A search among crystals of space group Fm-3m for a wanted value of effective electron mass

Which of the 11 crystals of space group Fm-3m has an effective electron mass within 0.02 mₑ of 0.38 mₑ? I calculated the candidates in turn with optB88-vdW, using SIESTA 5.4.2. The band gap of each candidate is known from earlier calculations and is listed below.

```json
[
  {"candidate": "Ba2ZrTiO6", "band gap (eV)": 2.3},
  {"candidate": "Sr2RuH6", "band gap (eV)": 2.2},
  {"candidate": "Ca2RuH6", "band gap (eV)": 2.5},
  {"candidate": "Mg2RuH6", "band gap (eV)": 3.1},
  {"candidate": "Ba2TiPbO6", "band gap (eV)": 1.0},
  {"candidate": "Ba2TiSnO6", "band gap (eV)": 2.4},
  {"candidate": "Sr2ScNbO6", "band gap (eV)": 2.7},
  {"candidate": "Na2SnCl6", "band gap (eV)": 1.7},
  {"candidate": "Ba2ZrPbO6", "band gap (eV)": 1.7},
  {"candidate": "Ba2RuH6", "band gap (eV)": 1.9},
  {"candidate": "Ba2HfTiO6", "band gap (eV)": 2.4}
]
```

The choice of the next candidate is guided by earlier results for crystals of space group Fm-3m, in which a larger band gap mostly coincided with a larger effective electron mass.

The calculation for Ba2ZrTiO6, the first candidate, gives 0.61 mₑ. The value is too high. Moving to a smaller band gap, the next candidate was Na2SnCl6, with 1.7 eV, and it gave 0.39 mₑ. The result agrees with 0.38 mₑ, which identifies this crystal as the one sought.